**MgCd2HgTe4 (Cm): strain along [001] under uniaxial stress required for a target uniaxial stress**

The task is to find the strain along [001] under uniaxial stress that brings the uniaxial stress of MgCd2HgTe4 (Cm) to −0.6 GPa, within 0.1 GPa, with PBEsol calculations in VASP. Runs could be performed at -2.4, -1.2, +1.2 and +2.4 % and at no other settings.

At −1.2 %, the first run yields −0.4 GPa. Since more stretching needs more tensile stress and the present value is too high, −2.4 % is the natural next setting. It yields −0.9 GPa. Between the neighbouring settings −2.4 % and −1.2 % the value passes through the target of −0.6 GPa, but neither result is within the tolerance. Of the two, −1.2 % comes closest, with −0.4 GPa. Interpolating linearly, the target would be reached near −1.7 %.